The band gap across crystals of space group C2/m and how to hit a target

We search 13 crystals of space group C2/m for a band gap of 3.7 eV, within 0.2 eV, calculating one candidate after another with PBE0@PBE as implemented in GPAW. The geometries were taken from an earlier relaxation carried out with PBEsol. We already know the mean atomic mass of each candidate, collected in the table below.

| candidate | mean atomic mass (u) |
|---|---|
| Zr3GeO8 | 39.5 |
| CdSnO3 | 55.8 |
| MgZn6O7 | 37.8 |
| LiGaSiO4 | 24.1 |
| Si2Ge | 42.9 |
| Li2LaBiS4 | 61.3 |
| Zn2Sn3O8 | 47.3 |
| MgSiO3 | 20.1 |
| Mg2ZnO3 | 27.0 |
| Li3Al2GaO6 | 20.0 |
| Cs3I2Br | 122.1 |
| Mg5ZnO6 | 23.6 |
| Al2Ga2SiO8 | 26.9 |

Earlier results for crystals of space group C2/m show that those with a higher mean atomic mass mostly have a smaller band gap, which helps guide the choice here.

Our first calculation, for Mg5ZnO6, yields 6.2 eV. Since the result is above the target, the next candidate should have a higher mean atomic mass. We pick Li2LaBiS4 (61.3 u), which gives 3.3 eV. From a linear estimate based on the last two results, the target lies at a mean atomic mass of about 56.1 u. Among those left, CdSnO3 is nearest (55.8 u) and gives 2.9 eV. This moves away from the target despite the rule of thumb, a reminder that the mean atomic mass is only a rough guide. We continue with CdSnO3 set aside. Since the result is below the target, the next candidate should have a lower mean atomic mass. We pick Si2Ge (42.9 u), which gives 1.7 eV. The outcome for Si2Ge runs against the rule of thumb, so the mean atomic mass cannot be all that matters. We proceed with the remaining candidates. With the result below the target, we try LiGaSiO4, whose mean atomic mass of 24.1 u is lower. Its result is 6.2 eV. The last two results, joined by a straight line, suggest a mean atomic mass of about 34.5 u. The closest remaining match is MgZn6O7, with 37.8 u, giving 3.8 eV. The result of 3.8 eV for MgZn6O7 is close enough to 3.7 eV, so we stop here after six runs.